Which of these 10 selenium-doped crystals has a substitution energy of 4.5 eV, within 0.2 eV? The substitution energy is calculated with r2SCAN+D4 in the unnamed code, one candidate at a time.

Here are the candidates together with their change in volume per atom, as found in earlier calculations.

```
candidate  crystal structure                      defect  change in volume (%)
Zn2In2S5                 R3m  Se-doped, cell of 36 atoms                 0.637
AlAgO2                  R-3m  Se-doped, cell of 52 atoms                 3.402
Al4SbAs2P              P-42m  Se-doped, cell of 64 atoms                 0.265
ZnO                rock salt  Se-doped, cell of 54 atoms                 3.347
In2S3                   R-3c  Se-doped, cell of 40 atoms                 0.712
CuInS2                 I-42d  Se-doped, cell of 32 atoms                 2.491
Ca2Ga2O5                Ima2  Se-doped, cell of 36 atoms                 9.020
Ag3AsS4               Pmn2_1  Se-doped, cell of 32 atoms                 0.722
InN                 wurtzite  Se-doped, cell of 48 atoms                 0.206
ZnAl2O4               spinel  Se-doped, cell of 28 atoms                 5.994
```

In earlier results for selenium-doped crystals, the ones with a larger change in volume per atom mostly had a higher substitution energy as well. This serves as a guide for the search.

1. The search starts with Se-doped In2S3, which gives 0.4 eV.
2. To bring the value up, a crystal with a larger change in volume per atom is needed. Se-doped ZnAl2O4, with a change in volume per atom of 5.994 %, gives 6.6 eV.
3. A straight line through the last two results puts the target at a change in volume per atom of about 4.205 %. Of the candidates left, Se-doped AlAgO2 comes nearest, at 3.402 %, and gives 5.4 eV.
4. Drawing a straight line through the two latest results, the target should lie near a change in volume per atom of 1.458 %. The closest remaining candidate is Se-doped Ag3AsS4 (0.722 %), which yields 0.2 eV.
5. A linear estimate based on the last two results gives a change in volume per atom of about 2.938 %. Since Se-doped ZnO is nearest among those left, at 3.347 %, it is calculated next and gives 4.5 eV.

This crystal is within the tolerance, and the search is complete.